### Searching among crystals of space group P-4m2 for a given basal-plane lattice thermal conductivity at 300 K

Which of 11 crystals of space group P-4m2 has a basal-plane lattice thermal conductivity at 300 K of 85.7 W/(m K), within 3.0 W/(m K)? The basal-plane lattice thermal conductivity at 300 K is calculated with PET-OMAD-S in UPET 0.3.1, one candidate at a time.

For each candidate, the transverse speed of sound is known from earlier calculations:

```json
[
  {"candidate": "In2AsP", "transverse speed of sound (km/s)": 2.329},
  {"candidate": "Mg3HgS4", "transverse speed of sound (km/s)": 2.152},
  {"candidate": "CdZnS2", "transverse speed of sound (km/s)": 2.304},
  {"candidate": "ScAlN2", "transverse speed of sound (km/s)": 4.265},
  {"candidate": "ScInN2", "transverse speed of sound (km/s)": 2.864},
  {"candidate": "Be4Te3Se", "transverse speed of sound (km/s)": 2.895},
  {"candidate": "Cd2TeS", "transverse speed of sound (km/s)": 1.627},
  {"candidate": "Cd3HgS4", "transverse speed of sound (km/s)": 1.704},
  {"candidate": "HgZnTe2", "transverse speed of sound (km/s)": 1.541},
  {"candidate": "ZnBeS2", "transverse speed of sound (km/s)": 3.631},
  {"candidate": "ScAl2Ga3N6", "transverse speed of sound (km/s)": 4.087}
]
```

Earlier results for crystals of space group P-4m2 show that those with a higher transverse speed of sound mostly have a higher basal-plane lattice thermal conductivity at 300 K. This guides the choice.

The search starts with In2AsP: 38.1 W/(m K). That is too low, so a crystal with a higher transverse speed of sound comes next: ScAl2Ga3N6, with 4.087 km/s. It gives 84.3 W/(m K). That meets the target of 85.7 W/(m K), and the search stops after two runs.